Which of 11 crystals that contain arsenic gives a density of 4.07 g/cm³? We accept results within 0.10 g/cm³. Calculations use r2SCAN in VASP, one candidate at a time. The table below gives the known mean atomic mass of each candidate.

```
candidate  structure  mean atomic mass (u)
GaAl3As4        Amm2                 56.29
Ga2BAs3         P3m1                 62.50
BAs3           Pm-3n                 58.89
AsTe2         rutile                110.04
GaAs       CsCl type                 72.32
LaLuAs2         R-3m                115.93
PtAs2           Pa-3                114.97
Ga2SbAs        I-42d                 84.03
HfAs3          Pm-3n                100.81
In4Sb3As       P-4m2                112.44
InBAs2         P-4m2                 68.87
```

The choice is guided by earlier results for crystals that contain arsenic. They show that a higher mean atomic mass mostly comes with a higher density.

Candidate 1 is In4Sb3As. It gives 5.57 g/cm³. This is too high. So we pick a crystal with a lower mean atomic mass: HfAs3, at 100.81 u. It gives 9.01 g/cm³. The result for HfAs3 moved away from the target, against the rule of thumb. So the mean atomic mass is not all that matters. Since the value is too high, we look for a lower mean atomic mass. GaAl3As4 has 56.29 u. It gives 4.09 g/cm³. This crystal meets the target of 4.07 g/cm³ within the tolerance. We stop here, after three runs.